Here we search 13 crystals of three elements for one whose band gap comes to 2.9 eV within 0.1 eV. Calculations with r2SCAN in VASP are run for one candidate at a time. We do not need to calculate the mean atomic mass, because it is already known for all candidates, and the table lists it.

| candidate | mean atomic mass (u) |
|---|---|
| Ti4WC5 (R-3m) | 44 |
| K3TeF (Pm-3m) | 53 |
| K5CuS3 (P-62m) | 39 |
| Co3IrSi4 (R3) | 60 |
| In6As5N (P3m1) | 90 |
| K2CaF4 (I4/mmm) | 28 |
| Al2B3As5 (C2) | 46 |
| BaSrSi (half-Heusler) | 84 |
| HfSi4C5 (I-4) | 35 |
| YSc2N3 (Cmcm) | 37 |
| KLiO (half-Heusler) | 21 |
| Zr6CN5 (P2/m) | 52 |
| LuInAu2 (Heusler) | 171 |

For crystals of three elements, earlier results show that the mean atomic mass and the band gap mostly move in opposite directions, so that a higher mean atomic mass goes with a smaller band gap. We used this trend to pick the next candidate.

1. First we calculate Ti4WC5, which gives 0.0 eV.
2. We need to bring the value up, so the next crystal should have a lower mean atomic mass. We pick KLiO (21 u) and get 2.9 eV.

This crystal is therefore the one we set out to find, with 2.9 eV as the target, and no further candidates needed checking.